## Density of AlGaIn4Sb4As2 (Cm) as a function of biaxial strain in the (010) plane, and where it meets the target

We want to know at which biaxial strain in the (010) plane the density of AlGaIn4Sb4As2 (Cm) comes to 5.33 g/cm³, give or take 0.01 g/cm³. The calculations were done with PET-MAD-S 1.6 in UPET. I should say that runs are possible at -1, -0.5, 0, +0.5 and +1 % and at nothing in between.

The first run, at 0 %, gave 5.40 g/cm³. The value so far is too high. Since stretching a crystal usually lowers its density, the next setting belongs on the side that corrects this, so I tried +0.5 %, which gives 5.37 g/cm³.

The linear estimate from the two latest runs is about +1.17 %. At +1 %, the nearest setting available, the result was 5.33 g/cm³. That meets the target within the tolerance, so there was no need to go further. In all, the search used three runs.